**Selecting among crystals of four elements by effective electron mass**

Calculations with r2SCAN in VASP are used to search 11 crystals of four elements for one with an effective electron mass of 0.55 mₑ, within 0.02 mₑ. Only one candidate is calculated at a time. Prior to these calculations, each crystal structure was relaxed with PBE. For each candidate, the minimum direct gap has been calculated previously. These values are collected in the table.

```
candidate,minimum direct gap (eV)
NaLaHf2S6 (Amm2),1.765
YGa2InO6 (R3),3.041
YAlBN3 (P3m1),2.110
Ge2Sn2Te3Se (Cm),0.592
BaSrZr2O6 (R3m),3.776
Sr2ZrHfO6 (Amm2),4.434
ZrHfGe2O8 (C2/m),1.927
Ba2NbBiO6 (Fm-3m),2.592
LaAl2BiO6 (R32),3.136
InGaZnO4 (R3m),1.557
Na2TaSbO6 (R-3),3.389
```

Among crystals of four elements, a larger minimum direct gap has mostly been found to go with a larger effective electron mass. The choice of candidates is guided accordingly.

The search is begun with Na2TaSbO6, for which 0.45 mₑ is obtained. Since the result falls short of the target, the next candidate should have a larger minimum direct gap. BaSrZr2O6 is chosen (3.776 eV), and 0.54 mₑ is obtained. The search is concluded here, as this crystal gives the required value.